Using PET-MAD-S 1.6+D3(BJ) in UPET 0.3.1, we look for the pressure at which CaZn2P2 (P-3m1) reaches a lattice parameter a of 3.8537 Å, allowing a deviation of 0.0100 Å. Runs exist for 0, 5, 10 and 20 GPa and for no other settings, so the question has to be answered on this grid.

We start at 20 GPa and obtain 3.7616 Å. As pressure usually shortens the lattice parameters, and the present value is too low, the search moves towards 10 GPa. With this setting we obtain 3.8515 Å. The result therefore meets the target of 3.8537 Å within the tolerance, and we end the search.